Target: a longitudinal speed of sound of 5.00 km/s, within 0.08 km/s. Candidates: 15 crystals that contain cadmium. Method: PET-OMat-S in UPET, one candidate per run. Known beforehand for all candidates is the mean atomic mass, given here:

```
candidate              mean atomic mass (u)
CdCuSb (half-Heusler)                 99.24
LiCdAgSiSe4 (I-4)                     71.40
Cd3Ge3B2C2 (P-6m2)                    60.08
Cd6TeSe5 (P3m1)                       99.74
Zn6Cd2TeSeS6 (Pm)                     63.50
Cd3SnTe2S2 (P4/mmm)                   96.91
Mg2Zn5CdTe8 (R3m)                     94.30
MgCd3Co2O6 (P31m)                     47.95
ZnCd3Te4 (P3m1)                      114.13
Al4CdAs4Se (R3m)                      59.90
Sr3CdFe2O6 (C2/m)                     48.58
ZrCd2 (cubic Laves)                  105.35
CdAg2SnTe2Se2 (Ama2)                 107.50
Cd2HgSe2S (P3m1)                     102.57
Zn2Cd3Te2Se2S (Cm)                    91.32
```

For crystals that contain cadmium, earlier results link a higher mean atomic mass to a lower longitudinal speed of sound in most cases. Candidates are chosen with this in mind.

For LiCdAgSiSe4, the first candidate, the longitudinal speed of sound is 3.62 km/s.

Since the value is below the target, the search moves to a lower mean atomic mass. MgCd3Co2O6, at 47.95 u, yields 5.03 km/s.

This matches 5.00 km/s within the tolerance. The search ends here.